# Finding the share of As replaced by Sb that gives AsN (single layer) a chosen mean nearest-neighbour distance

Let's find the share of As replaced by Sb at which the mean nearest-neighbour distance of AsN (single layer) hits 1.9537 Å, within 0.0100 Å. We use UPET 0.3.1 with PET-OMat-S for each run. The settings we can run are 0, 25, 50, 75 and 100 %, and those are the only ones available to us.

At 0 %, our first calculation comes out at 1.8999 Å.

Since the first run sat at one end of the range and its value was already too low, there is only one direction left to go. So we move to 25 %, which gives 1.9250 Å.

The linear estimate from the last two runs is about 54 %. We take 50 %, the nearest setting we have, which gives 1.9503 Å.

Close enough, so no further runs are needed.

Laid out in order, the runs look like this.

| share replaced (%) | mean nearest-neighbour distance (Å) |
|---|---|
| 0 | 1.8999 |
| 25 | 1.9250 |
| 50 | 1.9503 |